### Crystals that contain aluminium screened for a target elastic constant C13

Among 13 crystals that contain aluminium, which one has an elastic constant C13 of 49.69 GPa, within 1.00 GPa? To answer this, we calculate the elastic constant C13 with WC in GPAW 26.7.0, one candidate after another. We begin with known results. Earlier calculations provide the mean nearest-neighbour distance of each candidate, as listed below.

```
candidate  structure  mean nearest-neighbour distance (Å)
AlInAs2        P-4m2                                2.510
InAlSb2        P-4m2                                2.707
GaAlSb2        P-4m2                                2.653
Al3As2P         P3m1                                2.413
Al3AsP2        I-4m2                                2.390
AlGaB2As4      P-42m                                2.214
Al2SbAs        P-4m2                                2.532
Al3P2N          P3m1                                2.133
LaAlGa         P-6m2                                2.790
AlAs        wurtzite                                2.458
AlP         wurtzite                                2.368
Al3AsP2         P3m1                                2.383
AlB2AsP2       I-4m2                                2.083
```

The choice is guided by a trend. For crystals that contain aluminium, those with a larger mean nearest-neighbour distance mostly show a lower elastic constant C13.

The starting candidate is Al3AsP2 (I-4m2). The value obtained is 62.53 GPa.

Too high. We move to a larger mean nearest-neighbour distance and select GaAlSb2, with 2.653 Å. There the value is 39.84 GPa.

A straight line through the two latest results suggests a mean nearest-neighbour distance of about 2.539 Å. Since Al2SbAs lies nearest, at 2.532 Å, it is calculated next. The value is 47.01 GPa.

The last two results define a straight line. It reaches the target at a mean nearest-neighbour distance of about 2.487 Å. Among those left, AlInAs2 is closest, at 2.510 Å, and gives 50.29 GPa.

The calculation for AlInAs2 gives 50.29 GPa, which meets the target of 49.69 GPa. This required four runs.